This section seeks the pressure that brings the c-axis product of resistivity and mean free path of WSi2 (I4/mmm) to 37.8 ×10⁻¹⁶ Ω m², within 0.1 ×10⁻¹⁶ Ω m². The calculations are done with PBEsol in the unnamed code. Within this work, runs are possible at 0, 2, 4 and 6 GPa and at no other settings.

The first run, at 0 GPa, gives 39.1 ×10⁻¹⁶ Ω m². A value that is too high at an end of the range leaves just one direction to go. So the search moves to 2 GPa. This run gives 38.4 ×10⁻¹⁶ Ω m². Linear estimation from the last two runs gives about 3.7 GPa. Of the available settings, 4 GPa lies nearest, and it yields 37.8 ×10⁻¹⁶ Ω m². Since this result is close enough to the target of 37.8 ×10⁻¹⁶ Ω m², the search ends.